Calculations with PBEsol+SOC, performed in the unnamed code, are used to find the biaxial strain in the (11-20) plane at which MoP (WC type) has a volume per atom of 13.801 Å³, allowing a deviation of 0.030 Å³. Calculations are available only at the settings -2, -1, 0, +1 and +2 %.

Starting at 0 %, the calculation produces 14.132 Å³.

It is established that stretching a crystal usually gives it more volume. Since the value so far is too high, the search moved to −1 %, where the calculation gave 13.970 Å³.

A linear estimate from the last two results places the target near −2.0 %. The closest setting that can be used is −2 %, and it yields 13.821 Å³.

That result is within the tolerance, and the search is complete after three runs.